This search uses PBE in GPAW to calculate the effective hole mass of 9 crystals that contain silicon, one at a time, until one comes to 2.324 mₑ within 0.080 mₑ. For the record, PBEsol was used to relax the crystal structures before these values were calculated. For every candidate, earlier calculations provide the minimum direct gap, listed below.

| candidate | structure | minimum direct gap (eV) |
|---|---|---|
| Si3SnC4 | Amm2 | 1.33 |
| Si3CO8 | C2 | 5.96 |
| Si3SnO8 | C2 | 3.59 |
| TiSi3C4 | P3m1 | 1.11 |
| Si4GeC5 | I-4 | 2.07 |
| Si4SnC5 | I-4 | 2.14 |
| SiSe2 | C2 | 1.62 |
| MgZnSi2O6 | R3 | 4.79 |
| HfSi2GeO8 | Pm | 1.98 |

Among crystals that contain silicon, a larger minimum direct gap has mostly gone with a larger effective hole mass in earlier results. That is used here to pick candidates. First up is Si3SnC4, which gives 0.460 mₑ. That is too low, so a crystal with a larger minimum direct gap is next: Si3SnO8, whose minimum direct gap is 3.59 eV. It gives 3.766 mₑ. Using a linear estimate, a minimum direct gap of about 2.60 eV should hit the target. The best match left is Si4SnC5, with 2.14 eV, and its result is 0.481 mₑ. The results so far, together with the search rule, narrow the wanted minimum direct gap to between 2.14 eV and 3.59 eV. Unfortunately, no candidate left to try falls there, so the search ends here. The closest value we saw was 3.766 mₑ, for Si3SnO8.